Which of 10 crystals that contain indium has a minimum direct gap of 1.97 eV, to within 0.10 eV? I answer it with r2SCAN in VASP, one candidate after another. The structures come from an earlier relaxation with PBEsol, not with the method used here. The mean atomic mass is known for all candidates, as listed below.

```
candidate	mean atomic mass (u)
Ga2InN3 (P3m1)	49.38
YScIn2N4 (R-3m)	52.44
Al4GaIn3O12 (R3)	35.70
Y4Sc3InN8 (P2/m)	44.84
K4TaInCl12 (R-3m)	48.75
AlIn4As5 (R3m)	86.09
Ga2InBiO6 (R3)	55.92
Y2ScInO6 (R3)	43.36
Al3In2Sb2P3 (Cm)	64.70
YInPb2Se5 (Cmc2_1)	112.55
```

Earlier results for crystals that contain indium show that those with a higher mean atomic mass mostly have a smaller minimum direct gap, and I use that to guide the choice. My first calculation is for Ga2InN3 and gives 0.80 eV. The result falls short, so a crystal with a lower mean atomic mass comes next. For Al4GaIn3O12 (35.70 u) I get 3.38 eV. The linear estimate from the last two results points to a mean atomic mass of about 43.18 u. Y2ScInO6 is nearest among those left, with 43.36 u, and comes out at 4.66 eV. With Y2ScInO6, the result gets worse instead of better, so the mean atomic mass does not settle everything. Since the result lies above the target, I pick K4TaInCl12, whose mean atomic mass is higher at 48.75 u. It gives 2.01 eV. This lies within the tolerance, so the search ends with this crystal after four runs.